The target was a strain normal to the plane of 0.195 % for SrCaCu2O4 (I4/mmm), within 0.040 %, reached by varying the biaxial strain in the (001) plane. The calculations used PBE in CP2K 2026.2. Runs were possible only at -1, -0.5, +0.5 and +1 %.

The search started at -1 %, which gave 0.417 %. It is known that a crystal that is stretched in a plane usually gets thinner across it. Because the current value was too high, +0.5 % was chosen next. It gave -0.198 %. From a straight line through the last two points, the target lay at about -0.46 %. A run at the nearest available setting, -0.5 %, returned 0.205 %. As this lay within the tolerance, the search stopped here, having used three runs.

The table below records every run from this study in the order it was carried out.

```json
[
  {"strain (%)": -1, "normal strain (%)": 0.417},
  {"strain (%)": 0.5, "normal strain (%)": -0.198},
  {"strain (%)": -0.5, "normal strain (%)": 0.205}
]
```